### Picking a crystal by its mean nearest-neighbour distance from crystals of two elements

Which of 14 crystals of two elements has a mean nearest-neighbour distance of 2.2361 Å, within 0.0500 Å? I calculate the mean nearest-neighbour distance with SCAN in VASP, one candidate at a time.

Below is the mean atomic mass of all candidates, known before the search.

```
candidate             mean atomic mass (u)
AlN (wurtzite)                       20.49
Cu2O (Pn-3m)                         47.70
RbF (rock salt)                      52.23
SiO2 (Pa-3)                          20.03
GaAu3 (Cu3Au type)                  165.16
Ta2Ga (P6_3/mmc)                    143.87
TaNb (CsCl type)                    136.93
NiSi (P2_13)                         43.39
Hf2Co (antifluorite)                138.64
NbAg (Cmmm)                         100.39
GaPb (R-3m)                         138.46
LiI (NiAs type)                      66.92
ScN (rock salt)                      29.48
NiSi (CsCl type)                     43.39
```

Among crystals of two elements, earlier results show that a higher mean atomic mass mostly comes with a larger mean nearest-neighbour distance. So I use the mean atomic mass to decide which candidate to try.

Starting with NiSi (CsCl type), I find 2.4152 Å.

Since the value is too high, I move to AlN, whose mean atomic mass is lower at 20.49 u. The result is 1.8846 Å.

By a straight line through the two latest results, the target should lie at a mean atomic mass near 35.66 u. The remaining crystal closest to this is ScN (29.48 u). Its result is 2.2468 Å.

I have found my crystal. ScN comes to 2.2468 Å, after three runs in total.